At what pressure does SrNiTeO (Cmcm) reach a lattice parameter c of 3.8357 Å, to within 0.0020 Å? I run PBEsol calculations in the unnamed code to answer that. The available runs cover 0, 2, 4 and 6 GPa, with nothing in between.

My first run is at 0 GPa. It gives 3.8615 Å. The value so far is too high. Since pressure usually shortens the lattice parameters, I move to 4 GPa, which gives 3.8356 Å. This lies within the tolerance, so I stop the search. Interpolating between the results, I estimate exactly 3.8357 Å at about 3.98 GPa.